At which share of Sn replaced by Al does Sn (diamond) reach a lattice parameter a of 6.5649 Å, within 0.0050 Å? I worked this out with r2SCAN calculations in VASP. Keep in mind that the calculations can only be done at 0, 3.12, 6.25 and 12.5 %.

At 3.12 %, the first result was 6.5419 Å.

It came out too low. To find out which way to go, I ran 12.5 % as well and got 6.4757 Å.

Since the last step went the wrong way, I switched to 0 % on the other side and got 6.5684 Å.

With that, the target of 6.5649 Å is met within the tolerance, and the search is done.

An interpolation between the runs places exactly 6.5649 Å at about 0.41 %.